Goal: a maximum atomic spin moment of 3.30 μB, within 0.09 μB, among 8 crystals of four elements. The maximum atomic spin moment comes from PBEsol calculations in GPAW 26.7.0, one candidate at a time. These calculations start from structures relaxed earlier with r2SCAN. The following table shows the density of states near the Fermi level of the candidates, as obtained in earlier calculations.

| candidate | DOS within 0.2 eV of the Fermi level (states/eV per atom) |
|---|---|
| Ba2NbFeO6 (P4/mmm) | 0.26 |
| VBeAg2Se4 (I-4) | 0.34 |
| TaFePb2O6 (Pmm2) | 0.22 |
| Ba2CoWO6 (Fm-3m) | 0.47 |
| TlFeAg2S4 (I-4) | 0.42 |
| NbFePb2O6 (P4/mmm) | 0.30 |
| CoWPb2O6 (Fm-3m) | 0.44 |
| Ta2Nb2CrN5 (P-6m2) | 0.30 |

For crystals of four elements, earlier results suggest that a higher density of states near the Fermi level mostly goes with a smaller maximum atomic spin moment, and the choice of candidates follows this.

The first candidate is Ta2Nb2CrN5, and its maximum atomic spin moment comes out as 0.57 μB.

The value falls short, so I move to TaFePb2O6, where the density of states near the Fermi level is lower (0.22 states/eV per atom). It gives 3.63 μB.

Above target. The next choice is Ba2NbFeO6, with a higher density of states near the Fermi level of 0.26 states/eV per atom, giving 3.39 μB.

That matches the target of 3.30 μB, and the search stops after three runs.